At which pressure does the maximum zone-centre phonon frequency without LO shift of InCuTe2 (I-42d) reach 180 cm⁻¹, within 2 cm⁻¹? This is determined by calculations with PBEsol in VASP. No settings other than 0, 1.5, 3 and 6 GPa were considered in the calculations.

First, a run at 3 GPa is performed, giving 204 cm⁻¹. The result lies above the target. To find the direction, a second run is performed at 6 GPa, which yields 224 cm⁻¹. A straight line through the last two runs reaches the target at about −0.6 GPa. The nearest available setting is 0 GPa, which gives 180 cm⁻¹. This value lies within the tolerance, so the search was concluded after three runs.